We search 13 crystals that contain indium for a band gap of 0.24 eV, allowing 0.05 eV. One candidate at a time is calculated with PBEsol in VASP.

Before the search, the formation energy of each candidate is known from previous calculations, as listed below.

```json
[
  {"candidate": "MgHfIn2Se4", "structure": "P-3m1", "formation energy (eV/atom)": -0.679},
  {"candidate": "AlGaIn3P5", "structure": "R3m", "formation energy (eV/atom)": -0.289},
  {"candidate": "Al4In6As2P7N", "structure": "Pm", "formation energy (eV/atom)": -0.254},
  {"candidate": "Al5InSbN5", "structure": "P3m1", "formation energy (eV/atom)": -0.927},
  {"candidate": "In5SbAs4", "structure": "R3m", "formation energy (eV/atom)": -0.155},
  {"candidate": "Al2In2SbP3", "structure": "Cmm2", "formation energy (eV/atom)": -0.258},
  {"candidate": "Sc3AlIn3N7", "structure": "Cm", "formation energy (eV/atom)": -0.951},
  {"candidate": "In3AsP2", "structure": "Imm2", "formation energy (eV/atom)": -0.197},
  {"candidate": "InAlN2", "structure": "Pmmn", "formation energy (eV/atom)": -0.489},
  {"candidate": "Sc2InN3", "structure": "Immm", "formation energy (eV/atom)": -1.304},
  {"candidate": "AlIn4As3P2", "structure": "I-4m2", "formation energy (eV/atom)": -0.237},
  {"candidate": "In2SbN", "structure": "P3m1", "formation energy (eV/atom)": 0.284},
  {"candidate": "GaIn3AsN3", "structure": "Amm2", "formation energy (eV/atom)": -0.019}
]
```

Among crystals that contain indium, a higher formation energy mostly goes with a smaller band gap, as earlier results show. The search uses this to pick candidates. First comes Al2In2SbP3, whose band gap is 0.36 eV. The result is too high. With a higher formation energy of -0.155 eV/atom, In5SbAs4 is next and gives 0.00 eV. Joining the last two results by a straight line gives a formation energy of about -0.224 eV/atom. Among those left, AlIn4As3P2, at -0.237 eV/atom, is nearest. Its result is 0.37 eV. Too high, so we move to a higher formation energy. For In3AsP2, with -0.197 eV/atom, the result is 0.21 eV. The match is within the tolerance, so the search over crystals is complete.